**Screening of crystals that contain tungsten for density of states near the Fermi level**

The search seeks, among 11 crystals that contain tungsten, one with a density of states near the Fermi level of 0.70 states/eV per atom to within 0.03 states/eV per atom, calculating each candidate in turn with PBE in FLEUR MaX-R8.1. Before these calculations, the structures were relaxed with LDA. The table lists the known mean atomic mass of every candidate.

```json
[
  {"candidate": "Nb2W3Mo2 (C2/m)", "mean atomic mass (u)": 132.75},
  {"candidate": "CoCuW (P3_112)", "mean atomic mass (u)": 102.11},
  {"candidate": "MnW3 (R-3m)", "mean atomic mass (u)": 151.61},
  {"candidate": "CoWSi (P3_112)", "mean atomic mass (u)": 90.29},
  {"candidate": "RuWSi4 (C2/m)", "mean atomic mass (u)": 66.21},
  {"candidate": "TiTaW2 (Cmm2)", "mean atomic mass (u)": 149.12},
  {"candidate": "AlCoW (P3_112)", "mean atomic mass (u)": 89.92},
  {"candidate": "FeW3 (R-3m)", "mean atomic mass (u)": 151.84},
  {"candidate": "TaCuWMo3 (R3m)", "mean atomic mass (u)": 119.36},
  {"candidate": "WMoSi4 (Cmmm)", "mean atomic mass (u)": 65.36},
  {"candidate": "IrWO4 (Cmmm)", "mean atomic mass (u)": 73.34}
]
```

The choice is guided by earlier results for crystals that contain tungsten, in which the density of states near the Fermi level is mostly higher where the mean atomic mass is higher. For TiTaW2, the first candidate, the density of states near the Fermi level comes out as 1.09 states/eV per atom. Too high, so the search turns to a lower mean atomic mass, choosing CoCuW (102.11 u), which gives 0.93 states/eV per atom. To lower the result, IrWO4, with a lower mean atomic mass of 73.34 u, is calculated next: 0.26 states/eV per atom. From the last two results, a linear estimate gives a mean atomic mass of about 92.23 u. The closest candidate left is CoWSi (90.29 u), which gives 0.76 states/eV per atom. The last two results, joined by a straight line, point to a mean atomic mass near 88.26 u. Among those left, AlCoW at 89.92 u is closest, and it gives 0.70 states/eV per atom. This meets the target of 0.70 states/eV per atom within the tolerance, so the crystal is the one looked for.